# Determination of the biaxial strain in the (001) plane that gives SnSiO4 (Cmmm) the required band gap

At which biaxial strain in the (001) plane does SnSiO4 (Cmmm) attain a band gap of 3.820 eV, within a tolerance of 0.020 eV? Calculations with HSE06 in PySCF are used to answer this. The crystal structures used in these calculations had previously been relaxed with PBEsol. Runs can be carried out at -0.75, 0, +0.75 and +1.5 % only.

Starting at 0 %, the value obtained is 3.684 eV. The result lies below the target. To establish which way the value moves, a further run is made at +1.5 %. It yields 3.433 eV.

Fitting a straight line to the two most recent runs gives an estimate of about -0.81 %. The nearest setting that can be used is -0.75 %, where the result is 3.821 eV. This result is within the tolerance, and the search ends after three runs.